**Reaching a wanted minimum optical phonon frequency in CoSi2 (fluorite): a scan of the biaxial strain in the (110) plane**

At which biaxial strain in the (110) plane does the minimum optical phonon frequency of CoSi2 (fluorite) come to 307.4 cm⁻¹, within 0.6 cm⁻¹? This is answered with calculations using PET-MAD-S 1.6 in UPET. At settings other than -1.6, -0.8, 0, +0.8 and +1.6 %, no runs could be done.

The search begins at 0 %, and the result there is 302.1 cm⁻¹.
This lies below the target. To find out which way to go, a second run is made at -1.6 %, and it gives 307.5 cm⁻¹.
The result lies close enough to 307.4 cm⁻¹ to count as a match, and the search stopped here.
Exactly 307.4 cm⁻¹ would lie at about -1.570 %, based on interpolation between the runs.